Aim: find the biaxial strain in the (0001) plane at which the strain normal to the plane of NaAuC2N2 (R-3) reaches 0.19 %, within 0.05 %. Calculations with PBEsol in VASP answer this. Runs are possible only at -1, -0.5, +0.5 and +1 %.

At -1 %, the first run gives 0.45 %.

Result so far: too high. From physics, a crystal that is stretched in a plane usually gets thinner across it. The search therefore continues with +0.5 %, which gives -0.23 %.

Drawing a straight line through the last two results points to about -0.43 %. The next run is at -0.5 %, the nearest possible. It gives 0.22 %.

The target 0.19 % is met within the tolerance. The search ends here.